Among 12 crystals that contain aluminium, we seek one whose Young's modulus equals 90 GPa within 7 GPa. The Young's modulus is computed with SevenNet-l3i5 in SevenNet 0.13.0, for a single candidate per run. Earlier calculations already give the formation energy for every candidate. These values are collected in the following table.

```
candidate                  formation energy (eV/atom)
ScZn2Al3O8 (Cm)                               -2.6081
Al2Ga4As3P3 (P3m1)                            -0.4343
LaLuAl2O6 (R3)                                -3.2954
AlGaO3 (cubic perovskite)                     -1.5519
AlIn4SbAs4 (Cm)                               -0.2471
Al3Co (P4_2/mnm)                              -0.4140
AlMo3 (Fm-3m)                                 -0.0896
Nb2AlCN2 (I4mm)                               -0.7903
AlCuRu2 (I-4m2)                               -0.1393
Sc2AlInO6 (P-6m2)                             -2.8039
Mg3AlInO6 (R3m)                               -2.4955
AlGaIn4As6 (Cm)                               -0.2977
```

To guide the choice, we rely on a trend seen in earlier results for crystals that contain aluminium: where the formation energy is higher, the Young's modulus is mostly lower.

We begin with AlGaO3. Result: 126 GPa. The value exceeds the target. A candidate with a higher formation energy is Nb2AlCN2 (-0.7903 eV/atom), and its result is 298 GPa. The result for Nb2AlCN2 moved away from the target, against the rule of thumb. So the formation energy is not all that counts. We continue the search. Since we are above the target, we move to a higher formation energy. AlCuRu2, at -0.1393 eV/atom, gives 95 GPa. The search is complete: this is the crystal we were after, found after three runs.